Which of 10 phosphorus-doped crystals has a substitution energy of 6.6 eV, within 0.2 eV? Substitution energy is calculated for one candidate at a time with SevenNet-l3i5 in SevenNet. Values of the change in volume per atom, known from earlier calculations, are:

| candidate | crystal structure | defect | change in volume (%) |
|---|---|---|---|
| BAs | zinc blende | P-doped, cell of 54 atoms | −0.6 |
| Zn2TeS | R3m | P-doped, cell of 28 atoms | −0.3 |
| MgCd5Te3Se3 | P3m1 | P-doped, cell of 36 atoms | −1.6 |
| Mg3Zn2O5 | R-3m | P-doped, cell of 40 atoms | 3.7 |
| IrRuO4 | Cmmm | P-doped, −1.5% biaxial strain in the (100) plane, cell of 24 atoms | 2.5 |
| Mg5ZnO6 | C2/m | P-doped, cell of 24 atoms | 7.3 |
| ZrHfTi2O8 | Pmm2 | P-doped, cell of 24 atoms | 13.8 |
| Ba3HfTi2O9 | Cmm2 | P-doped, cell of 30 atoms | 7.8 |
| YGaO3 | Pnma | P-doped, cell of 40 atoms | 3.9 |
| C | diamond | P-doped, cell of 32 atoms | 3.9 |

Among phosphorus-doped crystals, a larger change in volume per atom has mostly gone with a higher substitution energy in earlier results, and the search uses this.

The first candidate is P-doped ZrHfTi2O8. Its substitution energy is 7.1 eV. The result exceeds the target. The next choice, P-doped Ba3HfTi2O9, has a smaller change in volume per atom of 7.8 % and gives 6.7 eV. The crystal sought has been found, after two runs.